This section looks for the pressure at which the lattice parameter c of LiNb2HO6 (R3) comes to 14.0956 Å (to within 0.0090 Å). The calculations use WC in SIESTA. A run may be requested at 0, 1.5, 3 and 6 GPa, but not at any other setting.

The first run, at 6 GPa, gives 13.9679 Å. The value so far is too low. Since pressure usually shortens the lattice parameters, the next setting to try is 1.5 GPa, which gives 14.1011 Å.

This is within the tolerance of the target, and the search is complete. To reach 14.0956 Å exactly, interpolation between the runs suggests a setting of about 1.69 GPa.